Here we want to know what share of Ga replaced by Al brings the lattice parameter b of Ga6PN5 (Cm) to 9.7303 Å, within a tolerance of 0.0100 Å. Each step is a calculation with SevenNet-l3i5 using SevenNet. Keep in mind that runs can only be done at the following settings: 0, 33.3, 50, 83.3 and 100 %.

Our first try is at 0 %, and it gives 9.9557 Å. At this point the search has one direction open: the first run used an end setting and its value was too high. So 33.3 % is next, and it gives 9.8763 Å.

Next, we draw a straight line through the last two points. It meets the target near 95 %, so we run at 100 %, the closest setting, and get 9.7110 Å. The runs at 33.3 % and 100 % enclose the target, so we try 83.3 % between them. The result is 9.7661 Å. The search ends without a match. The target of 9.7303 Å lies between the results for 83.3 % and 100 %, which are neighbouring settings, but neither result is within the tolerance. The closer one is 100 %, with 9.7110 Å. A straight line between the two results reaches the target at about 94 %.

Below, each run from the steps above appears once, in the same order as in the text.

```
share replaced (%)   b (Å)
0                   9.9557
33.3                9.8763
100                 9.7110
83.3                9.7661
```